To determine at which biaxial strain in the (001) plane the density of Ba2HfTiO6 (Pmm2) comes to 7.36 g/cm³ (within 0.01 g/cm³), we performed a series of PBEsol calculations with VASP. Runs can be carried out only at -1, -0.5, 0, +0.5 and +1 %, with no intermediate settings.

At 0 %, the initial run returns 7.27 g/cm³.

It is known that stretching a crystal usually lowers its density. As the value reached so far is too low, the search moves to the side this points to, where −1 % gives 7.36 g/cm³. This agrees with the target of 7.36 g/cm³ within the tolerance, and the search therefore ends here.